Which of these 13 crystals that contain gallium has a mean nearest-neighbour distance of 2.16 Å, within 0.03 Å? We find out by calculating one candidate after another with PBE in VASP. Each candidate with its mean atomic mass, which we already have:

| candidate | structure | mean atomic mass (u) |
|---|---|---|
| AlGa2B3P3N3 | P31m | 28 |
| AlGaIn6P8 | Amm2 | 65 |
| YGa3N4 | Cmmm | 44 |
| Al2Ga2Cu7 | P-6m2 | 58 |
| AlGaInP3 | P3m1 | 51 |
| Ti4Ga2FeCo5 | Amm2 | 57 |
| Ga4BiSb3 | Amm2 | 107 |
| Al2GaSb3 | P-3m1 | 81 |
| Sc2Ga2P3N | I4/mmm | 42 |
| NbGaC2 | R3m | 47 |
| Ga4In4Sb5AsP2 | Fmm2 | 93 |
| GaIn2Sb2As | Pm | 103 |
| AlGaIn4As6 | C222 | 84 |

In earlier results for crystals that contain gallium, mean atomic mass and mean nearest-neighbour distance mostly rise together: a higher mean atomic mass, a larger mean nearest-neighbour distance. That tells us where to look.

First candidate: AlGa2B3P3N3. Its mean nearest-neighbour distance comes out at 1.78 Å. The value falls short. A higher mean atomic mass should help, so Al2Ga2Cu7, at 58 u. It gives 2.44 Å. On a straight line through the last two points, the target needs a mean atomic mass of roughly 45 u. Nearest among those left: YGa3N4, at 44 u. It gives 2.15 Å. That settles it. This crystal is the one looked for.